### Thickness of a film with (001) faces as a handle on the density of states near the Fermi level of Al2Co (I4/mmm)

Here's the question: at which thickness of a film with (001) faces does the density of states near the Fermi level of Al2Co (I4/mmm) reach 0.704 states/eV per atom, to within 0.030 states/eV per atom? We answer it with PBEsol calculations in CP2K. Our options for the calculation are 4.1, 8.3, 12.4 and 16.6 Å. Any answer has to be one of these.

First we try 12.4 Å, which gives 0.804 states/eV per atom. That's too high, and from one run we can't tell which way to move, so the next run is at 4.1 Å. It gives 1.297 states/eV per atom. Going that way made it worse, so we switch to 16.6 Å, on the other side, and get 0.723 states/eV per atom. So 16.6 Å is our answer, with 0.723 states/eV per atom, found in three runs.

All the runs just described are collected below, in the order they were carried out.

| thickness (Å) | DOS within 0.2 eV of the Fermi level (states/eV per atom) |
|---|---|
| 12.4 | 0.804 |
| 4.1 | 1.297 |
| 16.6 | 0.723 |